This search covers 9 crystals of space group P3m1. The target net spin moment per atom is 0.131 μB, within 0.007 μB. Candidates are calculated one after the other with PBE in CP2K. Before these calculations, the structures had been relaxed with PBE+D3(BJ).

The density of states near the Fermi level of every candidate is known from earlier calculations:

| candidate | DOS within 0.2 eV of the Fermi level (states/eV per atom) |
|---|---|
| NbReSe2S2 | 0.7 |
| TaReSe3S | 0.8 |
| ReMoSe2S2 | 0.5 |
| V2TeSeS2 | 0.6 |
| VSn2Te3Se3 | 0.6 |
| NbFeS4 | 1.1 |
| VReSe2S2 | 0.8 |
| ZrVSe2S2 | 0.4 |
| TaReSe2S2 | 0.8 |

Among crystals of space group P3m1, a higher density of states near the Fermi level mostly goes with a smaller net spin moment per atom, according to earlier results. We use this to choose the next candidate.

The search starts with TaReSe3S. Result: 0.000 μB.

The result is too low. Next is a crystal with a lower density of states near the Fermi level: ReMoSe2S2, with 0.5 states/eV per atom. It gives 0.023 μB.

The last result is too low, so the search moves to a lower density of states near the Fermi level. ZrVSe2S2 (0.4 states/eV per atom) gives 0.176 μB.

Status after three runs: no crystal found. The wanted density of states near the Fermi level lies between 0.4 states/eV per atom and 0.5 states/eV per atom, according to the data and the search rule. No candidate left to try has a density of states near the Fermi level in this window. The closest result came from ZrVSe2S2 (0.176 μB).